Searching among crystals that contain mercury for a wanted effective hole mass

Using r2SCAN in the unnamed plane-wave code, we calculate the effective hole mass of 11 crystals that contain mercury one by one until a value of 1.28 mₑ, within 0.05 mₑ, turns up. The table below lists the minimum direct gap for each candidate, taken from earlier calculations.

| candidate | structure | minimum direct gap (eV) |
|---|---|---|
| ZnCd3HgSe5 | Cm | 0.7 |
| In2HgS4 | P-42m | 1.5 |
| ZnHgSe2 | Cm | 0.4 |
| CaMg2Hg3O6 | C2/m | 2.8 |
| AlAgHg2Se4 | I-42m | 0.4 |
| MgHgH3F | Amm2 | 1.0 |
| Li2HgSiSe4 | I-42m | 1.7 |
| Mg2CdHg3O6 | C2/m | 2.0 |
| AlAgHg2Te4 | I-42m | 0.5 |
| Cd2Hg2SeS3 | P3m1 | 0.4 |
| Zn3HgSe4 | Cm | 1.0 |

We choose candidates with one rule in mind: in earlier results for crystals that contain mercury, those with a larger minimum direct gap mostly had a larger effective hole mass.

The first candidate is In2HgS4, with an effective hole mass of 0.49 mₑ.

The result is below the target, which points to a crystal with a larger minimum direct gap. For CaMg2Hg3O6, with a minimum direct gap of 2.8 eV, the value obtained is 1.29 mₑ.

That matches the target within the tolerance. This crystal is the one we were looking for.